# Matching a set band gap among crystals that contain gallium

This search goes through 12 crystals that contain gallium, one at a time, until one shows a band gap of 1.74 eV within 0.05 eV. Method: PBE0@PBE in GPAW. Geometries come from an earlier relaxation with PBE+D3(BJ). The mean atomic mass is already known for every candidate and is listed below.

```
candidate   structure  mean atomic mass (u)
GaIn3Se3S        P3m1                  85.4
AlGa3Se4         P3m1                  69.0
Ga2SeS             Cm                  62.6
AlGaCl6            C2                  38.7
GaS               R3m                  50.9
GaInSeS            Pm                  73.9
GaB3P2N2         Imm2                  24.0
GaInS2            R3m                  62.2
Ga3InTeSe3       P3m1                  86.1
GaAsP2             Cm                  51.6
GaSBr            Pmmn                  60.6
Ga3InS4          P3m1                  56.5
```

Earlier results for crystals that contain gallium show that those with a higher mean atomic mass mostly have a smaller band gap. This guides the choice. First candidate: Ga3InTeSe3, with a band gap of 1.66 eV. Since the value is too low, GaIn3Se3S is tried next for its lower mean atomic mass of 85.4 u. It gives 1.72 eV. Close enough to 1.74 eV, so this crystal is the one looked for.